# Finding the share of Ge replaced by Si that gives Ge5Sn3 (Cm) a chosen density

We want to find the share of Ge replaced by Si at which Ge5Sn3 (Cm) has a density of 5.45 g/cm³, within 0.07 g/cm³. To find it, we use calculations with SCAN, carried out in VASP 6.6.1. Calculations are available only at the following settings: 0, 40, 60, 80 and 100 %.

Our starting point is 80 %, which gives 4.41 g/cm³. This lies below the target. To learn which way the value moves, we add a run at 40 %, and it gives 4.95 g/cm³. A straight line through the last two runs reaches the target at about 3 %. The nearest available setting is 0 %, which gives 5.46 g/cm³. The result lies within the tolerance, so no further runs are needed.